Goal: pick, from 11 crystals of four elements, a crystal with a band gap of 3.92 eV within 0.20 eV. The band gap comes from HSE06+D3 runs in VASP, one candidate at a time. The mean atomic mass is known beforehand for each candidate:

```
candidate,structure,mean atomic mass (u)
Al2Bi2Te3S3,Pm,95
Mg2In2Te2S3,P-3m1,70
Bi6Te3Se2S4,Cm,128
AsPN2F4,Cm,26
CuAgC4N6,C2/m,25
Sc2Sb2Te3Se3,Pm,95
CuAgC4N6,Amm2,25
AlGePS,P3m1,41
Bi6Te3Se4S2,Cm,134
H4CSN2,P-42_1m,10
Ga2Bi2Te3S3,Pm,104
```

Within crystals of four elements, a higher mean atomic mass mostly means a smaller band gap, as earlier results show. This trend steers the selection.

The first candidate is AlGePS, with a band gap of 1.72 eV. That is too low, so the next candidate has a lower mean atomic mass: CuAgC4N6 (C2/m), at 25 u. It gives 4.06 eV. The result lies within the tolerance, so this is the crystal we look for, found after two runs.